Search for a target Fermi velocity among crystals of space group I4_1/amd

This section identifies which of 8 crystals of space group I4_1/amd has a Fermi velocity of 12.757 ×10⁵ m/s, within 0.400 ×10⁵ m/s. The Fermi velocity is calculated for one candidate at a time with PBE in GPAW 26.7.0.

The candidates and their previously known mean atomic mass are as follows.

| candidate | mean atomic mass (u) |
|---|---|
| Rb | 85 |
| CoCu | 61 |
| PdPt | 151 |
| Ge | 73 |
| CuPt | 129 |
| LiAg | 57 |
| FeCu | 60 |
| Al | 27 |

Among crystals of space group I4_1/amd, a higher mean atomic mass has in earlier results mostly gone together with a lower Fermi velocity, and the selection follows this relation. The initial calculation, for Rb, yields 6.273 ×10⁵ m/s. The value lies below the target. The search therefore moves to Al, with a lower mean atomic mass of 27 u, and obtains 13.696 ×10⁵ m/s. This is too high, so a crystal with a higher mean atomic mass is taken next: LiAg, whose mean atomic mass is 57 u. It gives 8.578 ×10⁵ m/s. The search ended without a match. The results so far and the rule that guided the search place the wanted crystal at a mean atomic mass between 27 u and 57 u, but none of the untried candidates lies in that range. The closest result was that of Al, at 13.696 ×10⁵ m/s.